Which thickness of a film with (11-20) faces brings the band gap of Cs2O (R-3m) to 0.550 eV? We accept results within 0.010 eV. Each run is done with GPAW 26.7.0 at the PBE level. Runs are only possible at 4.3, 6.4, 8.5 and 10.7 Å.

The search begins at 8.5 Å, with a result of 0.600 eV.
The result lies above the target. A second run at 4.3 Å should show the direction. It gives 0.745 eV.
The direction was wrong. The next run is at 10.7 Å, on the other side, and it gives 0.546 eV.
The result falls within the tolerance. The search is done, with three runs in total.

Below is a record of each run. The first row is the first run made.

| thickness (Å) | band gap (eV) |
|---|---|
| 8.5 | 0.600 |
| 4.3 | 0.745 |
| 10.7 | 0.546 |